The aim was to find which of 10 crystals that contain lead has a Debye temperature of 212 K, within 10 K. Candidates were calculated one after another using vdW-DF-C09 in SIESTA. For each candidate, the volume per atom has been calculated previously. The values are collected below.

| candidate | volume per atom (Å³) |
|---|---|
| PdPb2 (I4/mmm) | 23.90 |
| CdPbSeS (R3m) | 24.28 |
| Ag2PbS2 (P-3m1) | 21.54 |
| TaPb2BiO6 (Pmna) | 15.24 |
| BaPbO3 (cubic perovskite) | 16.20 |
| GePb3C2 (Imm2) | 23.12 |
| PbTiO3 (cubic perovskite) | 12.20 |
| Sr2PbO4 (I4/mmm) | 16.47 |
| HfTiPb2O6 (P4/mmm) | 13.08 |
| Ba3Al2Pb2 (Immm) | 35.49 |

In earlier results for crystals that contain lead, crystals whose volume per atom is larger mostly have a lower Debye temperature. We rely on this trend when selecting candidates.

The first calculation, for BaPbO3, gave 378 K. Since the value was above the target, we chose a crystal with a larger volume per atom. The choice was CdPbSeS, at 24.28 Å³, which gave 210 K. It is therefore the crystal that was looked for. The search required two runs.